Search among crystals of the CdI2 type for a specified value of the Young's modulus

Among 11 crystals of the CdI2 type, the one with a Young's modulus of 238.4 GPa, within 10.0 GPa, is sought. The Young's modulus is calculated for one candidate at a time with PET-OMAD-S in UPET 0.3.1. The candidates are listed below together with their mean nearest-neighbour distance, taken from earlier calculations.

```
candidate	mean nearest-neighbour distance (Å)
Ag2O	2.295
Al2Mo	2.602
BaSi2	2.700
Ta2Mo	2.746
BaGe2	2.817
IrRu2	2.646
Ta2C	2.179
SrPb2	3.185
V2C	2.006
PtTe2	2.702
NaGe2	2.690
```

In earlier results for crystals of the CdI2 type, the mean nearest-neighbour distance and the Young's modulus mostly change in opposite directions. This relation, limited to crystals of the CdI2 type, served as a guide in the search.

1. For BaGe2, the first candidate, the Young's modulus is calculated to be 70.1 GPa.
2. Since the value is too low, the search moves to a smaller mean nearest-neighbour distance. For Al2Mo, with 2.602 Å, 200.5 GPa is obtained.
3. With the result below the target, Ag2O is selected next for its smaller mean nearest-neighbour distance of 2.295 Å. This yields 88.2 GPa.
4. Against the expected tendency, Ag2O gives a value further from the target, so the mean nearest-neighbour distance cannot be the sole criterion. Further calculations are performed. As the value falls short of the target, a candidate with a smaller mean nearest-neighbour distance is chosen, namely V2C (2.006 Å), which yields 235.4 GPa.

As this value lies within the tolerance of the target, the search among the crystals was concluded with this candidate.